Search among films with (001) faces for a given electron affinity

An electron affinity of 2.388 eV, with a tolerance of 0.100 eV, is to be found among 9 films with (001) faces. Each candidate is calculated separately with optB88-vdW in SIESTA 5.4.2. The crystal structures had been relaxed beforehand with PBE, a different method from the one used here. Values of band gap known from earlier calculations are listed below for each candidate:

| candidate | crystal structure | film | band gap (eV) |
|---|---|---|---|
| BaWO4(001) | I4_1/a | 12.9 Å | 4.40 |
| ScN(001) | rock salt | 4.5 Å | 0.55 |
| ZrGeO4(001) | I4_1/a | 5.3 Å | 3.37 |
| Cs2KI3(001) | – | 11 Å, Cs at the surface | 4.26 |
| ZnSnO3(001) | C2/m | 12.0 Å | 1.47 |
| KI(001) | – | 11 Å, K at the surface | 4.11 |
| HfTiO4(001) | C2/m | 6.5 Å | 3.80 |
| Rb2KI3(001) | – | 11 Å, Rb at the surface | 4.14 |
| KNa2I3(001) | – | 11 Å, Na at the surface | 3.46 |

The choice was guided by a trend seen in earlier results for films with (001) faces: a larger band gap mostly comes with a smaller electron affinity. The first candidate is KNa2I3(001), for which an electron affinity of 2.516 eV is obtained. This is too high, so a crystal with a larger band gap is taken next: HfTiO4(001), with a band gap of 3.80 eV. It gives 4.730 eV. With HfTiO4(001), the value moved away from the target, which the rule of thumb did not predict. Band gap therefore does not account for everything, and more candidates are tried. To bring the result down, BaWO4(001) was tried, having a larger band gap of 4.40 eV. It gives 2.389 eV. With the target of 2.388 eV matched within tolerance, the search ends at this crystal after three runs.